**Finding the biaxial strain in the (0001) plane that gives Li16Ta2N8O (R-3) a chosen volume per atom**

At which biaxial strain in the (0001) plane does the volume per atom of Li16Ta2N8O (R-3) reach 9.98 Å³, to within 0.02 Å³? Calculations with MACE-MPA-0 in MACE are used to find out. The choice of settings is limited to -1.5, -0.75, 0, +0.75 and +1.5 %, and no further values can be calculated.

Starting at 0 %, we obtain 9.90 Å³.
The current value is too low. It is known that stretching a crystal usually gives it more volume, so the appropriate next step is +0.75 %, for which the value is 9.99 Å³.
Since this is close enough to 9.98 Å³, the search ends at this point.